The aim is to find the pressure at which Zn2Cd3HgTe6 (P3m1) has a mean nearest-neighbour distance of 2.6900 Å, to within 0.0050 Å. Calculations were carried out with PET-MAD-S 1.6 in UPET. Calculations are available only at 0, 1.5, 3, 4.5 and 6 GPa.

The search begins at 6 GPa, where the result is 2.6445 Å.

The result up to this point is too low. Given that pressure usually brings the atoms closer together, the setting 3 GPa is taken next, and it gives 2.6891 Å. The run at 3 GPa, giving 2.6891 Å, lies within the tolerance, which ends the search after two runs.